The formation energy of 14 crystals that contain hafnium is not yet known. One with −1.02 eV/atom, within 0.10 eV/atom, is wanted. They are calculated one at a time with PBEsol in GPAW.

The mean nearest-neighbour distance of each candidate is known from earlier calculations. The table lists it.

| candidate | structure | mean nearest-neighbour distance (Å) |
|---|---|---|
| ZrHfSn2O6 | Fm-3m | 2.23 |
| HfTi2N3 | I4/mmm | 2.09 |
| HfTiPb2O6 | P4mm | 2.04 |
| HfNb3Ge4 | Pmmn | 2.65 |
| ZrHfAl6 | I4mm | 2.82 |
| Zr3Hf2Ga | P-6m2 | 3.03 |
| Zr2Hf3C5 | Immm | 2.31 |
| HfTi2SiO8 | Immm | 1.88 |
| HfVO4 | I4_1md | 1.94 |
| Hf2CO | R-3m | 2.26 |
| HfBe2Co | Heusler | 2.46 |
| Sr2Hf2SiCl5 | Immm | 2.66 |
| HfTa5N6 | P-6m2 | 2.19 |
| Hf2GeN4 | Pm | 1.95 |

In crystals that contain hafnium, mean nearest-neighbour distance and formation energy mostly rise together, according to earlier results. So a larger mean nearest-neighbour distance points to a higher formation energy. This guides the choice.

First comes Hf2CO, with a formation energy of −1.83 eV/atom. This is below the target. A candidate with a larger mean nearest-neighbour distance is needed, and HfBe2Co (2.46 Å) is chosen. It gives −0.17 eV/atom. By a straight line through the last two results, the target lies near a mean nearest-neighbour distance of 2.36 Å. Zr2Hf3C5 comes closest among the rest (2.31 Å) and gives −0.98 eV/atom. This crystal is the one sought. No further candidates need checking.